The aim was to identify the biaxial strain in the (001) plane at which Al2Ni2CuAg (Amm2) has a density of 6.24 g/cm³, within 0.02 g/cm³. To this end, AM05 calculations were carried out with SIESTA 5.4.2. Only the settings 0, +1.2, +2.4 and +3.6 % could be sampled in the calculations.

The first calculation, performed at 0 %, yielded 6.35 g/cm³. The value obtained so far was too high. Since stretching a crystal usually lowers its density, the search moved to +2.4 %, which gave 6.14 g/cm³. A linear estimate from the previous two runs suggests +1.3 %. Accordingly, +1.2 % was chosen as the nearest available setting, yielding 6.24 g/cm³. The target of 6.24 g/cm³ is thus met within the tolerance, and the search was concluded after three runs.